To find the pressure that brings the lattice parameter a of SrHfTi2O6 (P4/mmm) to 3.7893 Å (tolerance 0.0020 Å), we ran a series of LDA calculations in SIESTA. Only the settings 0, 2, 4 and 6 GPa are accessible in the present set of runs.

A first calculation at 0 GPa results in 3.8233 Å. At this stage the result was too high. It is known that pressure usually shortens the lattice parameters, so 4 GPa was chosen next, giving 3.7993 Å. Linear estimation from the last two results places the target near 5.7 GPa, so we ran 6 GPa, which yields 3.7881 Å. The target is thus reached at 6 GPa, with 3.7881 Å, after three runs.